Suppose we need the Debye temperature of AlB4Sb5 (Imm2) to be 473.82 K, within 6.00 K. We find the share of Sb replaced by As that achieves this by calculating with PET-OMAD-S in UPET 0.3.1 at one setting after another. Only a fixed set of settings is available for the runs, namely 40, 60, 80 and 100 %.

Our first calculation is at 40 %. The result is 422.60 K. We started at the edge of the range of settings. That result was too low, which left only the settings on one side as candidates. Of these, 80 % came next, with a result of 494.30 K.

Assuming the result changes linearly through the last two runs, the target lies at about 69 %. Using the nearest possible setting, 60 %, we obtain 471.04 K. That is close enough to the target of 473.82 K, and no further runs were needed. In total the search took three runs.

To see the runs side by side, the table below gives each of them in the order it was carried out.

\begin{tabular}{lr}
\hline
share replaced (\%) & elastic Debye temperature (K) \\
\hline
40 & 422.60 \\
80 & 494.30 \\
60 & 471.04 \\
\hline
\end{tabular}